The aim is to identify which of 12 films with (111) faces has a surface energy of 0.833 J/m², within 0.040 J/m². The surface energy is calculated for one candidate at a time, using EAM in LAMMPS. The mean nearest-neighbour distance of each candidate is known from earlier calculations and is listed below.

```
candidate   crystal structure   film  mean nearest-neighbour distance (Å)
Cu3Au(111)         Cu3Au type  6.4 Å                                 2.57
TaAg3(111)         Cu3Au type  4.8 Å                                 2.70
MgAg3(111)         Cu3Au type  7.2 Å                                 2.88
MgZr3(111)         Cu3Au type  5.1 Å                                 3.03
NiAu3(111)         Cu3Au type  9.2 Å                                 2.70
Nb(111)                   bcc  6.7 Å                                 2.69
Co3Cu(111)         Cu3Au type  8.2 Å                                 2.49
Co3Ag(111)         Cu3Au type  6.4 Å                                 2.55
Fe3Pd(111)         Cu3Au type  6.5 Å                                 2.57
AlCu3(111)         Cu3Au type  6.4 Å                                 2.55
AgAu3(111)         Cu3Au type  7.0 Å                                 2.80
Pt(111)                   fcc  4.5 Å                                 2.61
```

The selection of candidates is guided by earlier results for films with (111) faces, in which a larger mean nearest-neighbour distance mostly goes with a lower surface energy.

Fe3Pd(111) is taken as the first candidate. The calculated surface energy is 1.436 J/m². The target has been exceeded, which calls for a larger mean nearest-neighbour distance. The next candidate is TaAg3(111), with 2.70 Å, and the result is 0.849 J/m². With this result the search is complete after two runs. The crystal matches 0.833 J/m² within the tolerance.